# Protocol: selecting one of the crystals of space group I-4 by its maximum zone-centre phonon frequency without LO shift

I want to find, among 10 crystals of space group I-4, one with a maximum zone-centre phonon frequency without LO shift of 503.41 cm⁻¹, within 20.00 cm⁻¹. I compute the candidates one after another with PET-MAD-S 1.6 in UPET 0.3.1.

The candidates and their known mean atomic masses:

```
candidate   mean atomic mass (u)
Mg2SiSnN4                   31.4
Tl2CuAgTe4                 136.3
CdGePbSe4                  101.2
TlCuSn2P4                   78.7
BeCuSn2As4                  76.2
NaInW2O8                    52.8
Zr2GeSnO8                   41.8
CsLiTeO4                    47.3
MgAg2GeTe4                 102.9
BeHgSn2As4                  93.3
```

Guide for the search: among crystals of space group I-4, earlier results show that a higher mean atomic mass mostly comes with a lower maximum zone-centre phonon frequency without LO shift.

The first candidate is NaInW2O8, which gives 920.98 cm⁻¹. Too high. The next candidate has a higher mean atomic mass: MgAg2GeTe4 (102.9 u). The result is 255.50 cm⁻¹. Drawing a straight line through the last two results gives a mean atomic mass of about 84.2 u for the target. Of those left, TlCuSn2P4 is closest, at 78.7 u. The result is 336.46 cm⁻¹. With the result below the target, I go to a lower mean atomic mass and calculate BeCuSn2As4 (76.2 u). It gives 494.79 cm⁻¹. With this crystal the target is met, and I end the search after four runs.